This section reports on a search for the shear strain between [110] and [001] at which AlP (zinc blende) attains a band gap of 3.02 eV, with a tolerance of 0.01 eV. All runs use PBE0 in PySCF. The geometries were not relaxed in the present calculations. They had been relaxed earlier with PBEsol. The runs are restricted to 0, +0.75, +1.5 and +2.25 %, and no other settings are available.

The initial run was made at 0 % and produced 3.09 eV. The first run used the setting at one end of the range, and its value came out too high. That leaves only the settings on one side, so +1.5 % is tried next. It gives 3.02 eV. This lies within the tolerance of the target, and the search is concluded after two runs.